The aim here is to find which of 10 crystals of space group Cmmm has a shear modulus of 80 GPa within 5 GPa, calculating the shear modulus with PET-OMAD-S in UPET 0.3.1 for one candidate at a time.

The following table gathers the volume per atom of the candidates, taken from earlier calculations.

| candidate | volume per atom (Å³) |
|---|---|
| TaV3C4 | 9.34 |
| W2MoSe9 | 31.42 |
| YScInN3 | 12.78 |
| AlMo | 14.89 |
| Ca4ZnCdN4 | 16.19 |
| YGa2Pd | 19.02 |
| ScAlGa2N4 | 9.61 |
| BiVO4 | 12.68 |
| Sc7AlN8 | 10.81 |
| ZrTiN | 13.82 |

Among crystals of space group Cmmm, a larger volume per atom has mostly gone along with a lower shear modulus in earlier results, which served as a guide in this search.

W2MoSe9 is taken first, and its shear modulus comes to 25 GPa.

As the result falls short of the target, YGa2Pd, with a smaller volume per atom of 19.02 Å³, is calculated next and gives 32 GPa.

Being too low, the result leads to YScInN3, a candidate with a smaller volume per atom of 12.78 Å³. Its calculation gives 109 GPa.

From a straight line through the last two results, the target should lie at a volume per atom of about 15.13 Å³. Among the remaining crystals, AlMo, at 14.89 Å³, is closest and gives 79 GPa.

That matches 80 GPa within the tolerance, so this crystal is the one being looked for.